Calculations with VASP 6.6.1, using PBEsol, are performed candidate by candidate in order to find which of 13 crystals of space group P2/m has a Fermi velocity of 2.5 ×10⁵ m/s, within 0.2 ×10⁵ m/s.

The table below lists the mean nearest-neighbour distance of each candidate, taken from calculations carried out previously.

| candidate | mean nearest-neighbour distance (Å) |
|---|---|
| Ti2RuMo | 2.58 |
| NiMo3 | 2.59 |
| NbW3 | 2.75 |
| TaNbMo2 | 2.74 |
| Al2CuAu | 2.61 |
| Nb3Ag | 2.68 |
| NiRu2Mo | 2.53 |
| Ni2PdPt | 2.59 |
| TiMo3 | 2.67 |
| CoCuPt2 | 2.62 |
| MnCoNi2 | 2.45 |
| AlCu2Pt | 2.58 |
| Ta3Mo | 2.77 |

Earlier results for crystals of space group P2/m show that those with a larger mean nearest-neighbour distance mostly have a higher Fermi velocity, and this guides the choice of candidate. First in line is Al2CuAu, with a calculated Fermi velocity of 9.0 ×10⁵ m/s. Being too high, the result points towards a smaller mean nearest-neighbour distance. The choice falls on MnCoNi2 (2.45 Å), which gives 2.4 ×10⁵ m/s. This is the crystal that was looked for, and no further candidates need be examined.